At which strain along [0001] under uniaxial stress does the band gap of MoSeS (P-6m2) come to 1.869 eV, within 0.007 eV? This question is answered here with PBE0@PBE calculations in GPAW. Before these calculations, the structures of the crystals had been relaxed with a different method, PBE+D3(BJ). Only the settings -1, -0.5, 0, +0.5 and +1 % were available for the runs.

At 0 %, the first calculation gives 1.855 eV.

The result is below the target, but with only one run it is not clear in which direction to change the setting, so I ran a second calculation at −0.5 %, giving 1.823 eV.

The previous step went the wrong way, and so the next run at +1 %, on the other side, gives 1.922 eV.

Because the target falls between the values at 0 % and +1 %, I ran the next calculation at +0.5 %, in between, and obtained 1.889 eV.

Neither 0 % nor +0.5 % meets the tolerance, although the target of 1.869 eV lies between their results and the two settings are neighbours. The closest result is 1.855 eV, from 0 %. Drawing a straight line between both results gives about +0.21 % for the target.